# A search among crystals of space group P3m1 that contain sulfur for a target elastic constant C44

Calculations with PET-OMat-S in UPET are used to find, among 10 crystals of space group P3m1 that contain sulfur, a crystal with an elastic constant C44 of 22.1 GPa, within 0.7 GPa. The candidates are treated one at a time. Previous calculations have established the mean nearest-neighbour distance of each candidate. The table below presents these values.

<table>
<tr><th>candidate</th><th>mean nearest-neighbour distance (Å)</th></tr>
<tr><td>Sc2CS</td><td>2.2145</td></tr>
<tr><td>Zn3TeS2</td><td>2.4043</td></tr>
<tr><td>AgGaS2</td><td>2.4689</td></tr>
<tr><td>Mg2Zn2TeS3</td><td>2.4544</td></tr>
<tr><td>Mg2Cd2TeS3</td><td>2.5568</td></tr>
<tr><td>Mg3Zn2CdS6</td><td>2.4210</td></tr>
<tr><td>MgCd2Se2S</td><td>2.7662</td></tr>
<tr><td>Cd2HgS3</td><td>2.5752</td></tr>
<tr><td>CaBe2CS</td><td>2.0299</td></tr>
<tr><td>Zn2Be2SeS3</td><td>2.2098</td></tr>
</table>

Among crystals of space group P3m1 that contain sulfur, a larger mean nearest-neighbour distance has generally been found to accompany a lower elastic constant C44 in earlier results. The selection of candidates is guided accordingly.

As the first candidate, Mg2Cd2TeS3 is calculated, yielding an elastic constant C44 of 14.9 GPa. This value is too low, so a crystal with a smaller mean nearest-neighbour distance is considered next: AgGaS2, whose mean nearest-neighbour distance is 2.4689 Å. It gives 1.9 GPa. This departs from the rule of thumb: the result for AgGaS2 lies further from the target, so factors other than the mean nearest-neighbour distance must also play a part. To raise the result, a candidate with a smaller mean nearest-neighbour distance is selected, namely Zn2Be2SeS3 (2.2098 Å). It yields 33.3 GPa. Drawing a straight line through the two most recent results, the target corresponds to a mean nearest-neighbour distance of roughly 2.3022 Å. Among the candidates left, Sc2CS, with 2.2145 Å, lies closest, and its calculation gives 21.8 GPa. The result matches the target of 22.1 GPa within the tolerance, so this crystal is identified as the one sought.